A target mean nearest-neighbour distance among crystals of space group P2

The aim is to find which of 15 crystals of space group P2 has a mean nearest-neighbour distance of 2.3176 Å, within 0.0300 Å. The mean nearest-neighbour distance is calculated for one candidate at a time with r2SCAN in VASP. The candidates and their known mean atomic masses are listed in the table.

| candidate | mean atomic mass (u) |
|---|---|
| TiVMoSi6 | 40.36 |
| Mg3ZnBe2Cd2S8 | 39.85 |
| ZrTaSi4 | 64.09 |
| TiNbWSi6 | 54.79 |
| Hf3WSi5Ge3 | 89.80 |
| LuTa2AlO8 | 57.65 |
| InAu9Sn2 | 177.08 |
| HfTi2GeO8 | 39.57 |
| Ti3WSi5Ge3 | 57.15 |
| Al8As5P3 | 42.71 |
| TiTaMoSi6 | 54.81 |
| Hf2TiVO8 | 48.65 |
| SiGeSnO6 | 35.05 |
| TiNbVSi6 | 40.03 |
| TiNbMoSi6 | 45.03 |

For crystals of space group P2, earlier results show that a higher mean atomic mass mostly goes with a larger mean nearest-neighbour distance, and the choice of candidates followed this trend.

For the first candidate, HfTi2GeO8, the result is 1.9206 Å.

This is too low, so a crystal with a higher mean atomic mass is next: ZrTaSi4, whose mean atomic mass is 64.09 u. It gives 2.6036 Å.

A straight line through the last two results puts the target at a mean atomic mass of about 53.82 u. Of the remaining candidates, TiNbWSi6 comes nearest (54.79 u), and it gives 2.5317 Å.

The result is above the target, so we choose a crystal with a lower mean atomic mass, namely Mg3ZnBe2Cd2S8 (39.85 u). It gives 2.2986 Å.

This crystal meets the target within the tolerance, which ended the search after four runs.